This search looked for the strain along [010] under uniaxial stress that brought the uniaxial stress of Cd2TeSe (Cm) to -0.49 GPa, within 0.08 GPa, using vdW-DF-cx calculations in SIESTA. Only -3, -1.5, +1.5 and +3 % were available as settings for the runs.

The first calculation was done at +1.5 % and gave 0.41 GPa.

At this point the result was too high. It is known that more stretching needs more tensile stress, so the search moved to -3 %. This gave -0.98 GPa.

A linear estimate from the last two runs put the target at about -1.4 %, so the next run was at -1.5 %, the closest setting available. It gave -0.47 GPa.

Since this lay within the tolerance, the search was complete.